Tuning the volume per atom of Cs2SnI6 (Fm-3m) by pressure

At which pressure does the volume per atom of Cs2SnI6 (Fm-3m) reach 36.53 Å³, within 0.80 Å³? Calculations with PBE in the unnamed plane-wave code answer this. Calculations can be done at 0, 0.3, 0.7, 1.5, 3, 5, 7.5 and 10 GPa and at no other setting.

The first run, at 0.3 GPa, gives 46.52 Å³. It is known that pressure lowers the volume per atom. With the current value too high, the search continues at 3 GPa, which yields 39.46 Å³.

A straight line through the last two runs reaches the target at about 4.12 GPa. The nearest setting available is 5 GPa, which gives 36.91 Å³. With this value the target of 36.53 Å³ is met, and no further run is needed.

The table below lists every run described above, in the order in which it was made.

| pressure (GPa) | volume per atom (Å³) |
|---|---|
| 0.3 | 46.52 |
| 3 | 39.46 |
| 5 | 36.91 |